In this search, the setting that changes is the biaxial strain in the (0001) plane, and the goal is a volume per atom of 12.782 Å³ for SiO2 (P3_121), within 0.030 Å³. All runs use PBE in SIESTA 5.4.2. Only the following settings can be computed: -1.5, -0.75, 0, +0.75 and +1.5 %.

The first run, at 0 %, gives 12.721 Å³. With the current result too low, physics offers a clear hint: stretching a crystal usually gives it more volume. Following that hint, the search moves to +1.5 %, which gives 13.033 Å³. The target lies between the results at 0 % and +1.5 %, so the next run is at +0.75 %, between the two. It gives 12.872 Å³. No available setting hits the target. The neighbouring settings 0 % and +0.75 % bracket 12.782 Å³, yet both results miss it by more than the tolerance allows. The nearest is 0 %, which gives 12.721 Å³, and a linear estimate between them places the target at roughly +0.30 %.

A summary of all these runs, in the order in which they were made, is given in the table.

| strain (%) | volume per atom (Å³) |
|---|---|
| 0 | 12.721 |
| 1.5 | 13.033 |
| 0.75 | 12.872 |